At what biaxial strain in the (0001) plane does the in-plane stress of CaZn2Sb2 (P-3m1) come to -1.3 GPa, within 0.2 GPa? Calculations with r2SCAN in the unnamed plane-wave code answer this. The computed data cover only the settings -2, -1, +1 and +2 %.

Initially, at -2 %, the value is -2.6 GPa. With the current value too low, the search moves to +1 %, because more stretching needs more tensile stress. This setting gives 1.1 GPa.

A linear estimate places the target at about -0.9 %. The run at the nearest setting, -1 %, yields -1.2 GPa. This meets the target within the tolerance and concludes the search.